The aim is to identify, among 15 crystals of space group Pm that contain silicon, a crystal with a lattice parameter b of 3.764 Å within 0.040 Å, calculating the lattice parameter b of one candidate after another with WC in SIESTA 5.4.2. The following table lists the candidates with the mean atomic mass of each, taken as known.

```
candidate    mean atomic mass (u)
Si3Ge3N8                       30
SiGeSn2                        85
ZnIn6SiN8                      56
Ti2PdPtSi4                     64
Ti2TaNbSi8                     50
TiCoNi2Si4                     42
Pt2Ru2Si3Ge                    94
Si3Pb3N8                       58
TiNi2PtSi4                     59
Si7Ge9                         53
Zr3Ta5Si8                      88
ZnAl6SiN8                      23
Y6ZnSiN8                       46
Pd4Si3Ge                       73
Co2Ni2Si3Ge                    49
```

For crystals of space group Pm that contain silicon, earlier calculations indicate that where the mean atomic mass is higher, the lattice parameter b is mostly larger as well. This trend steers the search.

First to be calculated is Pd4Si3Ge, which comes out at 3.403 Å. To bring the result up, a crystal with a higher mean atomic mass is needed, and Zr3Ta5Si8, with a mean atomic mass of 88 u, gives 3.765 Å. The result lies within the allowed deviation from the target, and this crystal ends the search.